Runs with PBEsol in SIESTA search for the strain along [1-100] under uniaxial stress that brings the Fermi velocity of HfTiCN (R3m) to 6.52 ×10⁵ m/s, within 0.01 ×10⁵ m/s. Geometries were taken from PBE relaxations done before these calculations. The available settings are 0, +1.2, +2.4 and +3.6 %, and nothing in between can be run.

The first run, at +1.2 %, gives 6.45 ×10⁵ m/s. That is too low. One run cannot show which way to go, so a second one follows at 0 %. It gives 6.52 ×10⁵ m/s. Close enough to 6.52 ×10⁵ m/s. The search stops after two runs.